### The lattice parameter a of W3Si4Ge2 (Cm) as a function of pressure

We search for the pressure that brings the lattice parameter a of W3Si4Ge2 (Cm) to 8.5481 Å, with a tolerance of 0.0040 Å. Each run uses PET-OMAD-S in UPET. Only the settings 0, 2, 4 and 8 GPa are available for runs.

At 0 GPa, the first calculation yields 8.5727 Å. So far the result is too high. We know that pressure usually shortens the lattice parameters. This points to 4 GPa as the next setting, which gives 8.5261 Å. Fitting a straight line to the last two results puts the target near 2.1 GPa. The run at 2 GPa, the nearest setting, gives 8.5492 Å. The result lies within the tolerance, and the target of 8.5481 Å is met after three runs.